Sought is the biaxial strain in the (001) plane at which Co3Ni3Sn4S4 (Cm) has a density of 7.346 g/cm³, within 0.010 g/cm³. Calculations with PBEsol in the unnamed code are used. Only -1.6, -0.8, 0, +0.8 and +1.6 % are supported as settings for new runs.

The first run, at 0 %, gives 7.406 g/cm³. It is known that stretching a crystal usually lowers its density. With the current value too high, +0.8 % was therefore chosen next, and 7.344 g/cm³ was obtained. This result lies within the tolerance of the target value, so no further runs were made. An exact 7.346 g/cm³ would correspond to about +0.774 %, as interpolated between the runs.